# The volume per atom as a selection criterion for crystals that contain oxygen

The task is to find, among 9 crystals that contain oxygen, one with a volume per atom of 10.54 Å³ ± 0.30 Å³. Candidates are calculated one after another with PBE+U in VASP 6.6.1. Known values of the mean atomic mass for the candidates are as follows.

```
candidate	mean atomic mass (u)
Rb2KCrO3 (P2_1/c)	44.3
Ba2NiAs2O8 (C2/m)	47.0
LiVPO4 (Cmcm)	21.8
Ba2Mn3O5 (C2/m)	51.9
MnAsO2F2 (C2/c)	33.3
MnPdP2O7 (C2/c)	30.5
MgNi2O3 (Immm)	31.6
MnAu4WO6 (P-1)	93.6
NaTi6Mn2O13 (R-3)	28.5
```

The choice of candidates is guided by a trend seen in earlier results for crystals that contain oxygen: where the mean atomic mass is higher, the volume per atom is mostly larger as well. The first run is for Rb2KCrO3 and gives 20.65 Å³. Because the last result exceeds the target, LiVPO4 is taken next for its lower mean atomic mass of 21.8 u. Its result is 10.53 Å³. The deviation is within the tolerance. The crystal sought has therefore been found after two runs.